Matching the mean nearest-neighbour distance of NaLaTi2O6 (Amm2) to a target through the shear strain between [010] and [001]

At which shear strain between [010] and [001] does the mean nearest-neighbour distance of NaLaTi2O6 (Amm2) reach 2.0476 Å, within 0.0010 Å? Calculations with PBE in Quantum ESPRESSO answer this. We can run at 0, +1.8, +3.6 and +5.4 % and at no other setting.

Starting at 0 %, we obtain 2.0519 Å. With the first run at an extreme setting and its value too high, the search can only continue to one side. +1.8 % gives 2.0482 Å. That matches 2.0476 Å within tolerance, so the search stops here, after two runs.